For AlInCu2O4 (P2/m), I searched for the pressure that brings the lattice parameter c to 5.927 Å ± 0.002 Å. All runs used LDA in CP2K 2026.2. Only the settings 0, 1.5, 3 and 4.5 GPa are open to me for calculations.

The first run, at 0 GPa, gave 5.936 Å. The last value was too high. Because pressure usually shortens the lattice parameters, I chose 1.5 GPa for the next run, and it gave 5.926 Å. The result lies within the tolerance of the target, so no further runs are needed. Interpolating between the runs, exactly 5.927 Å would be reached at about 1.35 GPa.